Search over strain along [001] under uniaxial stress for a set band gap in AlGaIn4N6 (Cm)

PBE calculations in GPAW 26.7.0 are used to find the strain along [001] under uniaxial stress that gives AlGaIn4N6 (Cm) a band gap of 0.49 eV. A result within 0.01 eV counts as a match. PBEsol was used for the preceding structure relaxation. Calculations can be run at -2, -1, 0, +1 and +2 % and at no other settings.

First run: 0.42 eV at 0 %. The value is below the target. A second run at −2 % is needed to find the direction. It gives 0.49 eV. This lies close enough to the target of 0.49 eV. The search stops after two runs.